### Screening crystals that contain nitrogen for a chosen effective hole mass

Our task is to find, among 15 crystals that contain nitrogen, a crystal whose effective hole mass equals 0.480 mₑ within 0.040 mₑ. Calculations with mBJ in VASP are carried out for one candidate at a time. The crystal structures used here had previously been relaxed with PBE. Earlier calculations provide the minimum direct gap for every candidate. These values are collected below.

| candidate | structure | minimum direct gap (eV) |
|---|---|---|
| YSc2InN4 | I4/mmm | 1.627 |
| YAl2InN4 | Pm | 2.638 |
| Al2GaInN4 | Pm | 2.575 |
| GaInBN3 | P3m1 | 1.559 |
| Sc2AlGaN4 | R3m | 2.333 |
| YSc2N3 | Immm | 1.472 |
| Si3Ge3N8 | Imm2 | 3.402 |
| Na2CaIN | P4/mmm | 1.354 |
| Al6P5N | C222 | 2.032 |
| ZrSiN2O | Cc | 4.154 |
| Sc5AlN6 | R3 | 2.682 |
| Zn2SiGeN4 | Pc | 3.499 |
| Al5GaN6 | P31m | 4.769 |
| YAlGaN3 | Cm | 3.612 |
| Sc2Al2GaN5 | C2/m | 2.442 |

For crystals that contain nitrogen, earlier results indicate that the effective hole mass is mostly larger where the minimum direct gap is larger. The choice of candidate is guided accordingly.

The first candidate is Zn2SiGeN4. Its effective hole mass comes out as 0.901 mₑ. As the result is too high, we proceed to Sc5AlN6, whose minimum direct gap of 2.682 eV is smaller. The calculation gives 0.469 mₑ. The result matches the target of 0.480 mₑ within the tolerance, so this is the crystal we were looking for.